### A crystal with a target minimum direct gap from a set of films that contain germanium

We screen 12 films that contain germanium for a minimum direct gap of 1.29 eV, within 0.09 eV, calculating one candidate after another with PBEsol in the unnamed code.

From earlier calculations, the candidates have the following mean nearest-neighbour distances.

\begin{tabular}{lrrr}
\hline
candidate & crystal structure & film & mean nearest-neighbour distance (Å) \\
\hline
SiGe6C(11-20) & P3m1 & 3.8 Å & 2.186 \\
CaCdGeP2(11-20) & P6\_3mc & 4.0 Å & 2.435 \\
MgAg2GeTe4(100) & I-42m & 9.5 Å & 2.622 \\
Ti2GeSnO8(010) & Immm & 9.8 Å & 1.898 \\
HfGeO4(101) & I4\_1/a & 13.2 Å & 1.825 \\
Cu2GeSe2S(100) & Cmc2\_1 & 11.5 Å & 2.268 \\
Ge2SnO6(001) & C2/c & 10.6 Å & 1.801 \\
GeN2(001) & Pa-3 & 7.0 Å & 1.610 \\
Zn2GeSnAs4(100) & I-4 & 8.6 Å & 2.448 \\
Cu2GeTeS2(100) & Imm2 & 7.8 Å & 2.276 \\
Ge3Sn3Te3SeS2(010) & Cm & 6.2 Å & 2.572 \\
GeTe2O6(010) & P2\_1/c & 13.8 Å & 1.889 \\
\hline
\end{tabular}

The choice is guided by earlier results for films that contain germanium: where the mean nearest-neighbour distance is larger, the minimum direct gap is mostly smaller.

The minimum direct gap of MgAg2GeTe4(100), the first candidate, comes out as 0.55 eV. Since the value falls short of the target, CaCdGeP2(11-20) follows, with a smaller mean nearest-neighbour distance (2.435 Å) and a result of 0.70 eV. The last two results, joined by a straight line, point to a mean nearest-neighbour distance of about 1.699 Å. The nearest candidate left is GeN2(001) (1.610 Å), which gives 1.46 eV. By a straight line through the two latest results, the target lies near a mean nearest-neighbour distance of 1.795 Å. Ge2SnO6(001), at 1.801 Å, is nearest and gives 1.33 eV. This is within tolerance of the target, 1.29 eV, so this crystal is the one sought. The search took four runs.